The aim was to find, among 14 sheets that contain selenium, one whose in-plane Young's modulus is 43 N/m to within 1 N/m. I used PET-MAD-S 1.6 in UPET 0.3.1 and calculated one candidate at a time.

The following table shows, for every candidate, the mean nearest-neighbour distance known from earlier calculations.

| candidate | mean nearest-neighbour distance (Å) |
|---|---|
| TaSeS | 2.514 |
| WTeSe | 2.600 |
| Al2TeSe | 2.523 |
| Ga2TeSe | 2.506 |
| TiSeS | 2.462 |
| W2SeS3 | 2.428 |
| GaSe | 2.457 |
| PtSe2 | 2.521 |
| GaInTeSe | 2.641 |
| SnPbSe2 | 2.733 |
| Hf3SeS5 | 2.556 |
| AlSe | 2.453 |
| Ga2SeS | 2.402 |
| InSe | 2.652 |

I relied on a trend seen in earlier results for sheets that contain selenium: where the mean nearest-neighbour distance is larger, the in-plane Young's modulus mostly falls. I started with Ga2SeS, which gives 79 N/m. That is too high, so I turned next to a crystal with a larger mean nearest-neighbour distance: Hf3SeS5, whose mean nearest-neighbour distance is 2.556 Å. It gives 70 N/m. Too high, so I looked for a larger mean nearest-neighbour distance and took InSe (2.652 Å). The result is 50 N/m. Since the result is too high, the next candidate has a larger mean nearest-neighbour distance. I chose SnPbSe2 (2.733 Å), which gives 43 N/m. I therefore take this crystal as the answer to the search, after four runs in total.